Here the question is which of 9 crystals of three elements gives a density of 9.3 g/cm³. A deviation of 0.2 g/cm³ is allowed. The density is calculated candidate by candidate, using PBE in VASP 6.6.1.

The table below shows the known mean atomic mass of each candidate.

```
candidate	structure	mean atomic mass (u)
Hf8Al3Ga	P422	132
Fe5SnB2	I4/mcm	52
AlGa3S6	Cm	43
FeNi2Pt	P3m1	92
ZrHfSe4	P-4m2	98
GeSnO4	Pmn2_1	43
ZnCr2O4	spinel	33
CaAgAs	P6_3/mmc	74
IrRuO4	Cmmm	60
```

Among crystals of three elements, a higher mean atomic mass mostly goes with a higher density. Earlier results show this. We use it to pick the next candidate.

Start with FeNi2Pt. The calculation gives 12.1 g/cm³. Too high. The next candidate needs a lower mean atomic mass. That is IrRuO4, at 60 u. Its result is 9.2 g/cm³. This crystal meets the target of 9.3 g/cm³. The search is complete.